We're looking through 14 crystals with the Heusler structure for an elastic constant C44 of 84.33 GPa, with a tolerance of 3.00 GPa. The elastic constant C44 of each candidate is calculated with SevenNet-0 in SevenNet as we go. We can write down the volume per atom for each candidate, since earlier calculations already give it:

| candidate | volume per atom (Å³) |
|---|---|
| LiGa2Au | 16.4 |
| CoNi2Rh | 11.8 |
| Ni2CuSi | 11.1 |
| Al2CoCu | 12.2 |
| Mg2CdAg | 19.9 |
| Al2CoRh | 12.7 |
| Mn2FeIr | 13.0 |
| LiCo2Si | 10.3 |
| Fe2ReSi | 11.5 |
| Co2ReSi | 11.7 |
| Ni2AuSn | 14.9 |
| NbWMo2 | 16.5 |
| Al2CoPt | 13.0 |
| TaWMo2 | 16.5 |

So for crystals with the Heusler structure, earlier results say the volume per atom and the elastic constant C44 mostly move in opposite directions. A larger volume per atom tends to mean a lower elastic constant C44, and we pick on that basis.

We start with NbWMo2, whose elastic constant C44 comes out as 38.95 GPa. This undershoots. The search turns to Al2CoCu, whose volume per atom is smaller at 12.2 Å³. The result is 40.86 GPa. The result lies below the target. The next candidate therefore has a smaller volume per atom, namely LiCo2Si at 10.3 Å³, and gives 95.53 GPa. Taking a straight line through the last two results, the target lands at a volume per atom near 10.7 Å³, so we try Ni2CuSi, at 11.1 Å³, and get 60.36 GPa. Between 10.3 Å³ and 11.1 Å³: that's the volume per atom the wanted crystal should have, judging by the results and the rule we followed. Unfortunately, none of the untried candidates has a volume per atom in that interval, so there's nothing left to pick. Of the four runs we made, the one that got nearest was for LiCo2Si, at 95.53 GPa.